# Picking a crystal from crystals of three elements by its volume per atom

In this example we had 12 crystals of three elements and wanted to find one with a volume per atom of 26.903 Å³, within 0.800 Å³. We calculated the volume per atom with HSE06 in VASP, one candidate at a time. For every candidate, the mean atomic mass was known in advance. It is given in the table below.

```
candidate,mean atomic mass (u)
CsZnAs (P-6m2),91.1
Ge2TeSe (R3m),88.0
GaInSb2 (P3m1),107.0
Al3InSb4 (Pmm2),85.4
CsNa2P (Heusler),52.5
Li3BiO4 (I-42m),36.7
Hf3Si3N8 (C2),52.3
Ta3WC4 (Pm-3m),96.8
AlAgS2 (P-4m2),49.7
AlAgS2 (P3m1),49.7
Pb2SeS (P-3m1),131.4
MgZn2O3 (P-3m1),33.8
```

From earlier results we knew that, for crystals of three elements, the volume per atom mostly rose with the mean atomic mass. So when we needed a larger volume per atom, we looked at candidates with a higher mean atomic mass.

As the first candidate we took Al3InSb4. The result was 30.655 Å³.

The last value was too high, so we looked for a lower mean atomic mass. With 52.5 u, CsNa2P fit, and it gave 27.153 Å³.

The search was finished. CsNa2P had a value of 27.153 Å³, which met the target of 26.903 Å³, after two runs.